**A search among films that contain oxygen for a specified ionisation energy**

Among 12 films that contain oxygen, a crystal with an ionisation energy of 7.172 eV, within 0.100 eV, is sought. The candidates are calculated individually with PBE in Quantum ESPRESSO.

For each candidate, the mean nearest-neighbour distance has already been calculated. These values are as follows.

| candidate | crystal structure | film | mean nearest-neighbour distance (Å) |
|---|---|---|---|
| LaGaO3(11-20) | R-3c | 5.6 Å | 2.02 |
| In2Si2O7(110) | C2/m | 5.2 Å | 1.73 |
| TaNbO5(100) | Pmn2_1 | 9.6 Å | 1.88 |
| Na2TaNbO6(11-20) | R-3 | 11.1 Å | 1.98 |
| LuScO3(001) | C2/m | 17.6 Å | 2.11 |
| TiWO4(001) | P2_1/c | 5.0 Å | 1.88 |
| LaSbSe2O(100) | P4/nmm | 4.1 Å | 2.47 |
| RbLaO2(11-20) | R-3m | 3.8 Å | 2.33 |
| Y2O3(0001) | R-3c | 7.5 Å | 2.16 |
| SiO2(100) | Pna2_1 | 5.1 Å | 1.63 |
| LiAlO2(11-20) | R-3m | 8.5 Å | 1.89 |
| ScNbO4(001) | I4_1/a | 5.3 Å | 1.92 |

The selection is guided by a trend seen in earlier results for films that contain oxygen: those with a larger mean nearest-neighbour distance tend to have a lower ionisation energy. The first candidate is TaNbO5(100), with an ionisation energy of 6.224 eV. The last value being too low, In2Si2O7(110) follows, with a smaller mean nearest-neighbour distance of 1.73 Å. It returns 7.218 eV. The search concludes with In2Si2O7(110), which gives 7.218 eV. In all, two runs were made.